At which pressure does the mean nearest-neighbour distance of Al4Te2SeS (P3m1) reach 2.490 Å, within 0.001 Å? This is answered here by calculations with LDA in GPAW. Keep in mind that runs exist only for 0, 0.5, 1 and 2 GPa, so the answer must be one of these settings.

The first run, at 0 GPa, gives 2.501 Å.
Because pressure usually brings the atoms closer together, a result that is too high tells us which side to search on. The next run uses 1 GPa and gives 2.491 Å.
This meets the target within the tolerance, and the search stops after two runs.